Finding the share of Ta replaced by V that gives Ta2NbN3 (P-62m) a chosen mean nearest-neighbour distance

For Ta2NbN3 (P-62m), we search for the share of Ta replaced by V that brings the mean nearest-neighbour distance to 2.0373 Å, accepting any result within 0.0060 Å. All runs use PBEsol in VASP. Runs are available at 0, 25, 50, 75 and 100 % and at no other settings.

A first calculation at 75 % returns 1.9691 Å.

The result is lower than wanted. Which way to move is not yet known from one run, so the next calculation is at 25 %. It gives 2.0332 Å.

That is within the tolerance, and the search stops here, after two runs in total.